Question: which of 10 films with (001) faces that contain tin has a surface energy of 0.5 J/m², within 0.1 J/m²? The surface energy is calculated for one candidate at a time with SevenNet-l3i5 in SevenNet.

Candidates and their mean nearest-neighbour distance from prior calculations:

```
candidate       crystal structure    film  mean nearest-neighbour distance (Å)
Ti3Sn2Sb2(001)               C2/m  16.1 Å                                2.803
SnO2(001)                P4_2/mnm   4.8 Å                                1.995
BaSn(001)                    Cmcm   7.1 Å                                3.289
SnTe(001)               rock salt  19.2 Å                                3.046
GeSnO4(001)                P2_1/c   9.9 Å                                1.903
ZnSnO3(001)                  C2/m   7.6 Å                                1.979
SrSnO3(001)                  Pnma   8.7 Å                                2.140
SnSb(001)               rock salt   6.1 Å                                2.933
Sn(001)                  I4_1/amd  11.3 Å                                3.051
AuSn4(001)                   Ccce   6.7 Å                                2.785
```

The choice of candidate relies on earlier results for films with (001) faces that contain tin, in which a larger mean nearest-neighbour distance mostly came with a lower surface energy.

First candidate: SnSb(001), with a surface energy of 0.1 J/m². Since the value is below the target, AuSn4(001) follows, with its smaller mean nearest-neighbour distance of 2.785 Å. It gives 0.3 J/m². A smaller mean nearest-neighbour distance should raise the result. Candidate SrSnO3(001) (2.140 Å) gives 1.1 J/m². End of search, three runs in total. By the results and the rule used to choose candidates, the mean nearest-neighbour distance sought lies between 2.140 Å and 2.785 Å. No untried candidate has a mean nearest-neighbour distance in this window. Closest: AuSn4(001), with 0.3 J/m².